Task: find the biaxial strain in the (010) plane at which the maximum zone-centre phonon frequency without LO shift of ZnCd2C3N6 (C2/m) reaches 2038 cm⁻¹, within 2 cm⁻¹. Calculations with r2SCAN+D3(BJ)-ATM in the unnamed code answer this. The answer must come from runs at -1, 0, +1 and +2 %, since these are the only settings that can be computed.

At 0 %, the result is 2056 cm⁻¹.

The result exceeds the target. A second run at +2 %, to find the direction, gives 2034 cm⁻¹.

The runs at 0 % and +2 % bracket the target. At +1 %, between them, the result is 2045 cm⁻¹.

Look at +1 % and +2 %. No other setting lies between them. The target of 2038 cm⁻¹ falls between their results. But both results miss the tolerance. So the search ends with +2 % as the closest, at 2034 cm⁻¹. Drawing a straight line between the two results gives about +1.6 %.